Among 11 films with (100) faces, the target is a band gap of 2.690 eV to within 0.080 eV. Calculations use PBE in VASP 6.6.1 and treat one candidate at a time.

The candidates and their mean nearest-neighbour distances, as obtained in earlier calculations, are as follows.

```
candidate          crystal structure                   film  mean nearest-neighbour distance (Å)
FeNi(100)                       C2/m                  4.1 Å                               2.4163
Cs3Na6B3S2O7(100)                  –  9 Å, S at the surface                               1.9691
InCuSe2(100)                  Pmn2_1                  6.2 Å                               2.4564
LaCuSbO(100)                  P4/nmm                  8.2 Å                               2.4066
NbMo(100)                       Cmmm                  8.1 Å                               2.6831
Ga2O3(100)                      C2/m                 12.1 Å                               1.8885
Cd3Hg2Te4Se(100)               I-4m2                  4.6 Å                               2.7409
TiPtSi2(100)                  Pmn2_1                  7.1 Å                               2.4273
Al2BN3(100)                   Cmc2_1                  8.9 Å                               1.6906
ZnGeN2(100)                   Pna2_1                  8.3 Å                               1.8507
Y2Si3N4O3(100)               P-42_1m                  7.6 Å                               1.7385
```

Among films with (100) faces, a larger mean nearest-neighbour distance has mostly gone with a smaller band gap in earlier results, and the search uses this as a guide.

The first candidate is LaCuSbO(100), with a band gap of 0.000 eV. The result falls short of the target. Moving to a smaller mean nearest-neighbour distance, we take Al2BN3(100) (1.6906 Å), which gives 2.730 eV. This is the crystal the search was looking for.